**The mean nearest-neighbour distance across crystals that contain palladium: locating a target value**

Which of 11 crystals that contain palladium has a mean nearest-neighbour distance of 2.817 Å (tolerance 0.020 Å)? Candidates are evaluated sequentially with PBE in SIESTA. For guidance, the already known mean atomic mass of the candidates is tabulated below.

| candidate | mean atomic mass (u) |
|---|---|
| CoPdSi2 (P4mm) | 55 |
| AgPd3 (Cu3Au type) | 107 |
| Ti5Pd3Si8 (Pm) | 49 |
| NiPd (NiAs type) | 83 |
| InCd2Ag4Pd (R-3m) | 110 |
| NiPdSi (half-Heusler) | 64 |
| Co5PdSiGe2 (Amm2) | 64 |
| Ni2Pd2Si3Ge (Pm) | 61 |
| MnFe4Pd2Pt (Pmmm) | 86 |
| PdGeO2 (Imma) | 53 |
| Co2Ni4PdPt (Pmmm) | 82 |

Previous results for crystals that contain palladium establish a tendency for the mean nearest-neighbour distance to be larger where the mean atomic mass is higher. The search makes use of this.

The first calculation, for CoPdSi2, yields 2.358 Å. The value falls short of the target. AgPd3, whose mean atomic mass is higher at 107 u, is calculated next. It gives 2.820 Å. The crystal therefore matches the target of 2.817 Å within tolerance, after two runs.